# A wanted ionisation energy among films that contain phosphorus

Among 12 films that contain phosphorus, the one with an ionisation energy of 6.05 eV, within 0.05 eV, is sought. The ionisation energy is calculated for one candidate at a time, with r2SCAN in the unnamed plane-wave code. Relaxation of the structures was done beforehand, with PBEsol. Values of band gap from earlier calculations are available for all candidates. They are shown here.

```
candidate,crystal structure,film,band gap (eV)
Li3PS4(100),I-42m,8.3 Å,2.42
NiP2(001),Pa-3,5.4 Å,0.32
Al5As2P3(100),Imm2,7.9 Å,1.63
PaSbP(100),–,"9 Å, P at the surface",0.20
Al4SbP3(11-20),R3m,9.9 Å,0.56
ZnBeGeSnP4(100),I-4,8.1 Å,0.89
In5As3P2(11-20),R3m,8.5 Å,1.37
CaCdGeP2(11-20),P6_3mc,4.0 Å,0.67
Al3SbAsP(010),Cm,8.2 Å,1.33
In2AsP(11-20),R3m,8.5 Å,1.42
AlB2PN2(100),Imm2,5.1 Å,0.99
AlB2AsP2(11-20),P3m1,6.7 Å,0.52
```

The choice is guided by earlier results for films that contain phosphorus. In these, a larger band gap mostly went with a higher ionisation energy. The search begins with PaSbP(100). It gives 4.44 eV. The value is too low. The next candidate, Li3PS4(100), has a larger band gap (2.42 eV). For it, 6.02 eV is obtained. This is the crystal that was looked for, and the search ends.